**Search for the biaxial strain in the (111) plane that gives Si (diamond) a target volume per atom**

For Si (diamond), the biaxial strain in the (111) plane is varied until the volume per atom equals 21.69 Å³ within 0.07 Å³. All runs use PET-MAD-S 1.6 in UPET. Runs are restricted to the settings 0, +1.5, +3 and +4.5 %.

The search begins at +3 %, which gives 21.14 Å³.

The value so far is too low. Since stretching a crystal usually gives it more volume, +4.5 % was run next. It gave 21.65 Å³.

This is close enough to the target. The search was completed in two runs.